## The biaxial strain in the (001) plane required for a given density of Ti8CN7 (Cmmm)

This entry determines the biaxial strain in the (001) plane at which Ti8CN7 (Cmmm) attains a density of 5.13 g/cm³, within a tolerance of 0.01 g/cm³. The calculations use PET-OMat-S and were run in UPET. The available settings are restricted to 0, +1, +2 and +3 %, and no intermediate values can be computed.

The search begins at +3 %, where the value obtained is 5.05 g/cm³. The value obtained so far is too low. Since stretching a crystal usually lowers its density, the next run is made at +2 %, which gives 5.13 g/cm³. This value lies within the tolerance, so no further runs are needed.